# Looking through crystals that contain lead for a given transverse speed of sound

The task is to find, among 13 crystals that contain lead, one with a transverse speed of sound of 2.65 km/s (within 0.07 km/s). Candidates are calculated one by one using LDA in Quantum ESPRESSO 7.5.

Here is the mean nearest-neighbour distance of each candidate, from earlier calculations.

| candidate | structure | mean nearest-neighbour distance (Å) |
|---|---|---|
| MgPb2S3 | P-3m1 | 2.77 |
| PbGeO3 | cubic perovskite | 2.06 |
| PbTiO3 | cubic perovskite | 2.10 |
| SnPb3Te4 | Pm-3m | 3.17 |
| Ba3PbSe4 | Pm-3m | 3.20 |
| SrPb3S4 | Pm-3m | 2.93 |
| LiPb | CsCl type | 2.99 |
| BaPb3Se4 | Pm-3m | 3.08 |
| ScPb3S4 | Pm-3m | 2.85 |
| LaSn2Pb | P4/mmm | 3.35 |
| Sc3GaPb | Pm-3m | 2.67 |
| Pb4SeS3 | Pm-3m | 2.95 |
| LiPbH3 | cubic perovskite | 2.00 |

Among crystals that contain lead, a larger mean nearest-neighbour distance has mostly gone with a lower transverse speed of sound in earlier results. That guides the choice here.

The first candidate is BaPb3Se4. Its transverse speed of sound comes out at 1.86 km/s. That is too low, so next is a crystal with a smaller mean nearest-neighbour distance. This is Sc3GaPb, at 2.67 Å, and it gives 2.63 km/s. That matches 2.65 km/s within the tolerance, so this is our crystal.